The task is to identify which of 15 crystals of space group I2_12_12_1 has a band gap of 2.4 eV, within 0.1 eV. The band gap is calculated for one candidate at a time with PBEsol in VASP.

The table below lists the formation energy of each candidate, as known from earlier calculations.

\begin{tabular}{lr}
\hline
candidate & formation energy (eV/atom) \\
\hline
Zn2SeS & -0.7335 \\
AlCuBrN & -0.5852 \\
InCuSiO4 & -1.7430 \\
InCuAsCl & -0.2253 \\
AlAgTeS & -0.4874 \\
MgZnSeS & -1.0085 \\
LaHfNO2 & -2.9827 \\
ZrSiGeN4 & -0.9380 \\
GaInAsP & -0.2554 \\
GeSn2C & 0.5437 \\
Hf3SnO8 & -3.1536 \\
ZnSnSbP & -0.0492 \\
LaTiSe2N & -1.4622 \\
AlBSbP & 0.0558 \\
ZnSnAsP & -0.1612 \\
\hline
\end{tabular}

Previous results for crystals of space group I2_12_12_1 suggest that a higher formation energy is mostly accompanied by a smaller band gap. The next candidate is chosen on this basis. The first candidate is ZnSnAsP, whose band gap comes out as 0.3 eV. Since the result falls short of the target, the next candidate should have a lower formation energy. This is InCuSiO4 (-1.7430 eV/atom), which gives 0.0 eV. The result for InCuSiO4 moved away from the target, contrary to the rule of thumb. This indicates that the formation energy is not the sole factor. The search continues. To raise the result, the next crystal has a lower formation energy: Hf3SnO8, at -3.1536 eV/atom. Its calculation gives 3.8 eV. A straight line through the last two results puts the target at a formation energy of about -2.6339 eV/atom. Of the remaining candidates, LaHfNO2 comes nearest (-2.9827 eV/atom), and it gives 2.4 eV. The crystal sought has thus been found after four runs.